This search looks for the strain along [1-100] under uniaxial stress at which AuSn (NiAs type) has a volume per atom of 23.082 Å³, within 0.004 Å³. Each run uses HSE06 in the unnamed code. Runs are available only at 0, +1, +2 and +3 %.

The search starts at +2 %. The result is 23.040 Å³.

The last result was too low. The next setting was chosen on the side indicated by a known effect. That effect is that stretching a crystal usually gives it more volume. With +3 %, the value is 23.082 Å³.

The target of 23.082 Å³ is reached within the tolerance. The search ends here after two runs.